### Searching among crystals that contain aluminium for a set value of formation energy

Among 11 crystals that contain aluminium, which one has a formation energy of -3.4467 eV/atom? The tolerance is 0.0600 eV/atom. Candidates are calculated one after another with r2SCAN+D3(BJ) in the unnamed plane-wave code.

The candidates and their mean nearest-neighbour distances, known from earlier calculations, are shown in the table below.

```
candidate	mean nearest-neighbour distance (Å)
Al4GeSb2Te (I-42m)	2.54
Al2In2As3N (Amm2)	2.26
Al5GaTl6Se9S3 (P31m)	2.54
AlInCu2S4 (P-3m1)	2.22
ScAl2InN4 (P3m1)	1.96
AlInS2O (C2)	2.15
YSc2AlN4 (I4/mmm)	2.14
Zn2Al7 (P-31m)	2.78
AlCuTe2 (I-42d)	2.58
Al3PN2 (Amm2)	1.93
YAl3O6 (R3)	1.90
```

Earlier results for crystals that contain aluminium show that those with a larger mean nearest-neighbour distance mostly have a higher formation energy. This trend guides the choice of candidates.

Candidate one is AlCuTe2. Its calculated formation energy is -0.3882 eV/atom.

The target is lower than this result. A candidate with a smaller mean nearest-neighbour distance is therefore chosen. YAl3O6, at 1.90 Å, gives -3.4157 eV/atom.

The tolerance is met by this crystal. The search took two runs in total.